The question is at which strain along [110] under uniaxial stress the volume per atom of LiZnAs (half-Heusler) reaches 17.383 Å³, within 0.020 Å³. We answer it with r2SCAN calculations in VASP. The available runs are at -2, -1, 0, +1 and +2 % only.

We start at 0 % and get 17.166 Å³. The current value is too low, and stretching a crystal usually gives it more volume. So the next run uses +2 %. The result is 17.382 Å³. This is close enough to 17.383 Å³, within the tolerance. The search ends after two runs.